Search over biaxial strain in the (0001) plane for the minimum direct gap of Zn2SeS (P3m1)

Search over biaxial strain in the (0001) plane for Zn2SeS (P3m1). Goal: minimum direct gap = 1.308 eV within 0.020 eV. Runs: PBE, FLEUR. Runs are available only at -4.5, -3, -1.5 and 0 %.

Start at 0 %. Result: 1.389 eV. Result of the first run is above the target. That run already sat at the limit of the range, so the search can only move one way. −3 % gives 1.352 eV. Still short of the target. Further on at −4.5 % gives 1.270 eV. Search ends without a match. The target, 1.308 eV, falls between the results for the adjacent settings −4.5 % and −3 %, and both miss the tolerance. −4.5 % comes closest with 1.270 eV. A straight line between them crosses the target near −3.8 %.